Finding a crystal with a target mean nearest-neighbour distance among crystals that contain silicon

Here the search is over 11 crystals that contain silicon for a mean nearest-neighbour distance of 2.635 Å, allowing 0.040 Å. The calculations are done one at a time with PET-OMat-S in UPET.

Each candidate's mean atomic mass is known beforehand and shown below.

```
candidate   structure  mean atomic mass (u)
Si3SnO8          Immm                  27.6
HfSi5Ge3C3         Pm                  47.7
Ge2SiN4           R3m                  32.8
LaCoAgSi2       I-4m2                  72.4
Si5Sn2C3           Cm                  41.4
Si4Ge5Sn        I-4m2                  59.4
Si5Ge2            R3m                  40.8
BeSiN2           P3m1                  16.3
MgIn2Si2         P4mm                  62.0
Li2CdSiS4         I-4                  35.3
SiGe2Pb3         P3m1                 132.5
```

Earlier results show that, for crystals that contain silicon, those with a higher mean atomic mass mostly have a larger mean nearest-neighbour distance. The choice of candidates follows this. For the first calculation I took Si5Sn2C3. The result is 2.032 Å. Too low, so the next choice is LaCoAgSi2, whose mean atomic mass is higher at 72.4 u. The result is 2.614 Å. So this is the one, and the search ends after two runs.